### A target minimum direct gap among crystals that contain nitrogen

Among 11 crystals that contain nitrogen, we seek one with a minimum direct gap of 4.03 eV, allowing a deviation of 0.10 eV. Each candidate is calculated separately with PBEsol, using GPAW. The crystal structures used here had already been relaxed with PBE before these calculations were run.

The table below gives the mean atomic mass of each candidate, which was already known before the search began.

```
candidate,mean atomic mass (u)
Si3N4 (I-43d),20.0
Y2ScAl2N5 (C2/m),34.7
Be2GaN2Cl (P-6m2),25.2
Hf3Ge3N8 (R3),61.8
ScAlN2 (Pna2_1),25.0
ZrSiN2O (Cc),32.7
Si2N2O (Cmc2_1),20.0
AlN (P6_3/mmc),20.5
AlInN2O8 (C2),24.8
Sc2InN3 (C2/m),41.1
LuTaN2F2 (P-4m2),70.3
```

Earlier results for crystals that contain nitrogen show that those with a higher mean atomic mass mostly have a smaller minimum direct gap, and this guided the choice of candidates.

1. A first calculation, for Y2ScAl2N5, returns 1.44 eV.
2. Being below the target, this calls for a lower mean atomic mass. The next candidate is therefore Si3N4, whose mean atomic mass of 20.0 u leads to 4.09 eV.

With this the search ended, since this crystal meets the target of 4.03 eV, after two runs in total.